The question here is which of 12 crystals that contain nitrogen has an effective electron mass of 0.52 mₑ, within 0.03 mₑ. We calculate the effective electron mass one candidate at a time, with rev-vdW-DF2 in VASP. The structures used here were relaxed beforehand with PBEsol.

Each candidate's minimum direct gap is known from previous calculations and is listed below.

| candidate | minimum direct gap (eV) |
|---|---|
| Al2GaN3 (I4/mmm) | 3.46 |
| Ge2SnN4 (R3m) | 1.00 |
| Ge5SnN8 (Pm) | 1.50 |
| Si3Ge3N8 (Pm) | 3.20 |
| ScInN2 (Pmmn) | 1.96 |
| ZrSiN2O (Cc) | 3.40 |
| ScAlInN3 (P3m1) | 2.25 |
| ScIn5N6 (Cm) | 0.47 |
| Si3Ge3N8 (P-6) | 3.10 |
| SiSnN2O (Cc) | 2.40 |
| HfGe5N8 (Pm) | 1.63 |
| HfSiN2O (Cc) | 3.55 |

The search draws on a trend seen in earlier results for crystals that contain nitrogen: a larger minimum direct gap mostly comes with a larger effective electron mass.

First up is Si3Ge3N8 (Pm). The calculation gives an effective electron mass of 0.37 mₑ. That is too low, so we move to a crystal with a larger minimum direct gap: Al2GaN3, at 3.46 eV. It gives 0.47 mₑ. Below target. Going to a larger minimum direct gap, we calculate HfSiN2O (3.55 eV) and get 0.52 mₑ. This crystal meets the target within the tolerance. The search took three runs in total.